Calculations with rev-vdW-DF2 in VASP 6.6.1 seek the biaxial strain in the (0001) plane at which the density of CdGeSb2Te5 (P3m1) equals 6.455 g/cm³, within 0.010 g/cm³. Runs can be made at -2, -1, 0, +1 and +2 % only.

The search starts at -2 %. This gives 6.610 g/cm³. So far the value was too high. The search moved to -1 % because stretching a crystal usually lowers its density. This run gave 6.549 g/cm³. By a linear estimate, the target lies at about +0.5 %. The run is made at +1 %, the nearest possible setting. It yields 6.435 g/cm³. The runs at -1 % and +1 % enclose the target. The next run, at 0 %, gives 6.491 g/cm³. The results for 0 % and +1 % lie on either side of the target of 6.455 g/cm³. These two settings are neighbours, so no setting between them is available. Neither result is within the tolerance. The nearer one is +1 %, at 6.435 g/cm³. A straight line between them gives about +0.6 %.